For 14 crystals of space group R3m, the elastic constant C13 is not yet known. The crystal that reaches 45.37 GPa, within 4.00 GPa, is located by calculating the candidates successively with MACE-MPA-0 in MACE.

The mean nearest-neighbour distance of each candidate, known from earlier calculations, is listed in the table below.

```json
[
  {"candidate": "Zn3CdSiSnO8", "mean nearest-neighbour distance (Å)": 1.9147},
  {"candidate": "Zn2TeS", "mean nearest-neighbour distance (Å)": 2.4389},
  {"candidate": "KScPBr", "mean nearest-neighbour distance (Å)": 2.8677},
  {"candidate": "Ga5As2P2N", "mean nearest-neighbour distance (Å)": 2.2836},
  {"candidate": "Sc3AlInN5", "mean nearest-neighbour distance (Å)": 2.2176},
  {"candidate": "NaAgBrCl", "mean nearest-neighbour distance (Å)": 2.8648},
  {"candidate": "Li4ZnAg2Sn", "mean nearest-neighbour distance (Å)": 2.7534},
  {"candidate": "Sc3AlGaN5", "mean nearest-neighbour distance (Å)": 2.1675},
  {"candidate": "Si9Sn5", "mean nearest-neighbour distance (Å)": 2.4959},
  {"candidate": "Ga3In4As5P2", "mean nearest-neighbour distance (Å)": 2.5431},
  {"candidate": "Ti2Nb2VN5", "mean nearest-neighbour distance (Å)": 2.1098},
  {"candidate": "CaMgPt3O8", "mean nearest-neighbour distance (Å)": 2.0762},
  {"candidate": "CdSnN2", "mean nearest-neighbour distance (Å)": 2.1115},
  {"candidate": "Mg4TeSe3", "mean nearest-neighbour distance (Å)": 2.6219}
]
```

For crystals of space group R3m, previous results indicate that the elastic constant C13 is mostly lower where the mean nearest-neighbour distance is larger. The choice of the next candidate is based on this trend.

Starting with Mg4TeSe3, one obtains an elastic constant C13 of 30.91 GPa.

As the result falls short of the target, the next candidate should have a smaller mean nearest-neighbour distance. Ga3In4As5P2, with 2.5431 Å, gives 31.90 GPa.

Being too low, this result points to a crystal with a smaller mean nearest-neighbour distance. The choice falls on Si9Sn5 (2.4959 Å), which yields 47.78 GPa.

This crystal therefore meets the requirement, and the search ends.